Task: find which of 12 films that contain hydrogen has an ionisation energy of 5.03 eV, within 0.05 eV. Ionisation energy calculated one candidate at a time with HSE06 in VASP. Before the runs, all structures had been relaxed with PBEsol.

Known values of band gap from previous calculations, per candidate:

| candidate | crystal structure | film | band gap (eV) |
|---|---|---|---|
| SiGe3H(010) | – | 13 Å, H-capped, H at the surface | 1.1 |
| LiTeH(110) | Pmc2_1 | 7.4 Å | 3.7 |
| SiGe2H(001) | – | 10 Å, H-capped, H at the surface | 1.7 |
| NaHO(110) | P2_1/m | 9.4 Å | 4.3 |
| Ba2PtH6(110) | Cmce | 5.4 Å | 2.9 |
| KHS(110) | P2_1/m | 9.5 Å | 4.2 |
| LiH(110) | rock salt | 18.3 Å | 3.9 |
| CuH(11-20) | wurtzite | 8.5 Å | 1.8 |
| Si3H(111) | – | 9 Å, H-capped, H at the surface | 1.8 |
| Sr2Ca2H7F(010) | – | 14 Å, F at the surface | 3.5 |
| Rb2CaH3Br(001) | – | 15 Å, Br at the surface | 4.8 |
| Ge4H(0001) | – | 13 Å, H-capped, H at the surface | 0.9 |

The choice of candidates relies on earlier results for films that contain hydrogen, in which a larger band gap has mostly come with a higher ionisation energy. NaHO(110) first. Result 5.51 eV. Above target. The next candidate, Sr2Ca2H7F(010), has a smaller band gap of 3.5 eV and returns 4.43 eV. Linear estimate puts the band gap at about 3.9 eV, so LiH(110) (3.9 eV) is next. It gives 5.02 eV. This crystal fits. No further candidates checked.